**Target maximum zone-centre phonon frequency without LO shift: a search through crystals of three elements**

Goal: among 10 crystals of three elements, a crystal with a maximum zone-centre phonon frequency without LO shift of 173.19 cm⁻¹ (within 30.00 cm⁻¹). Each candidate was run singly with PET-OMat-S in UPET 0.3.1. Before the runs, the mean atomic mass of all candidates was available, as follows.

<table>
<tr><th>candidate</th><th>structure</th><th>mean atomic mass (u)</th></tr>
<tr><td>TaNbP4</td><td>Cm</td><td>66.29</td></tr>
<tr><td>Na6SiTe</td><td>P-6m2</td><td>36.70</td></tr>
<tr><td>Si5PbC6</td><td>P3m1</td><td>34.97</td></tr>
<tr><td>GeSnPb6</td><td>P-42m</td><td>179.32</td></tr>
<tr><td>ZrNb7N8</td><td>P2/m</td><td>53.35</td></tr>
<tr><td>Ta2ZnO6</td><td>P4_2/mnm</td><td>58.14</td></tr>
<tr><td>Mg3CdO4</td><td>P3m1</td><td>31.17</td></tr>
<tr><td>MnNiTe2</td><td>R-3m</td><td>92.21</td></tr>
<tr><td>Fe3NiB2</td><td>Cmcm</td><td>41.31</td></tr>
<tr><td>ZnPbS2</td><td>P6_3mc</td><td>84.17</td></tr>
</table>

Previous results for crystals of three elements had shown that the maximum zone-centre phonon frequency without LO shift was mostly lower where the mean atomic mass was higher. This was used to pick candidates.

Started with Fe3NiB2, which gave 523.55 cm⁻¹. Since the value was too high, the next candidate needed a higher mean atomic mass. MnNiTe2, at 92.21 u, was run and gave 159.82 cm⁻¹. That matched the target of 173.19 cm⁻¹ within the tolerance, and the search among crystals stopped here.